**Searching among crystals of four elements for a crystal with a set band gap**

I search 14 crystals of four elements for a band gap of 3.55 eV, within 0.10 eV, calculating each candidate in turn with PBEsol in VASP 6.6.1.

Earlier calculations provide the formation energy for all candidates, as follows.

\begin{tabular}{lrr}
\hline
candidate & structure & formation energy (eV/atom) \\
\hline
InAu2BSe4 & I-4 & -0.09 \\
CsRbMnH6 & F-43m & -0.11 \\
LiAgB2C2 & P-3m1 & 0.01 \\
MgHgSbBr & R3m & -0.33 \\
ZnCdHg4Se6 & Cm & -0.33 \\
LiSbTeO & R3m & -0.76 \\
Co2NiPbO4 & P2/m & -0.90 \\
LiMgHBr2 & P2/m & -1.11 \\
GaPbBiTe4 & I-4m2 & -0.06 \\
Mg5TeSeS3 & Imm2 & -1.23 \\
AlGa2In3P6 & C222 & -0.31 \\
SnPbB2O6 & R-3 & -2.05 \\
CsMo2BiO8 & P-3m1 & -1.98 \\
GaInB2N4 & Pm & -0.46 \\
\hline
\end{tabular}

In earlier results for crystals of four elements, the band gap mostly went down when the formation energy went up. This guides the search. I start with InAu2BSe4, which gives 0.00 eV. The result is below the target. Next is CsMo2BiO8, with a lower formation energy of -1.98 eV/atom, which gives 3.48 eV. This crystal meets the target, and I end the search.